**Search over share of Ge replaced by Si for a target formation energy of Ti2WGe6 (C222)**

At which share of Ge replaced by Si does the formation energy of Ti2WGe6 (C222) reach -0.5982 eV/atom, within 0.0100 eV/atom? PET-OMAD-S calculations in UPET answer this. Calculations are limited to the settings 0, 33.3, 50, 83.3 and 100 %.

We start at 83.3 % and obtain -0.5380 eV/atom. The value is too high, and with only one run the direction is open, so a second run is made at 50 %. Result: -0.4535 eV/atom. Wrong direction. The run at 100 %, on the opposite side, gives -0.5916 eV/atom. That meets the target -0.5982 eV/atom within the tolerance. Search complete after three runs.